## The surface energy of films with (11-20) faces: a search for a given value

Which of 11 films with (11-20) faces has a surface energy of 2.100 J/m², within 0.060 J/m², is examined here with PET-OMAD-S in UPET, the surface energy being calculated for one candidate at a time. Values of the mean nearest-neighbour distance are available from earlier calculations for all candidates and are collected in the table below.

| candidate | crystal structure | film | mean nearest-neighbour distance (Å) |
|---|---|---|---|
| HfSi(11-20) | NiAs type | 5.6 Å | 2.6328 |
| ScB2(11-20) | P6/mmm | 4.7 Å | 1.9513 |
| BaAgAs(11-20) | P6_3/mmc | 9.1 Å | 2.7848 |
| TaMoN2(11-20) | P3m1 | 9.2 Å | 1.9880 |
| GaIn4As5(11-20) | R3m | 4.2 Å | 2.5442 |
| Al2PN(11-20) | P3m1 | 5.2 Å | 1.9678 |
| MoSiC2(11-20) | P6_3mc | 4.7 Å | 1.8600 |
| GaHgSbTe(11-20) | R3m | 8.9 Å | 2.6597 |
| ScGaN2(11-20) | R-3m | 6.2 Å | 1.9808 |
| Ti4HgPbC2(11-20) | P-6m2 | 6.3 Å | 2.2481 |
| Ca2TeSe(11-20) | R-3m | 8.7 Å | 2.8835 |

Among films with (11-20) faces, a larger mean nearest-neighbour distance has been found in earlier results to go mostly with a lower surface energy, and the selection was guided accordingly.

Calculation of Ca2TeSe(11-20) as the first candidate yields 0.691 J/m². The result lies below the target. Accordingly, Ti4HgPbC2(11-20), whose mean nearest-neighbour distance of 2.2481 Å is smaller, is calculated next and gives 2.081 J/m². The target of 2.100 J/m² is reached within the tolerance, and the search was completed after two runs with this crystal.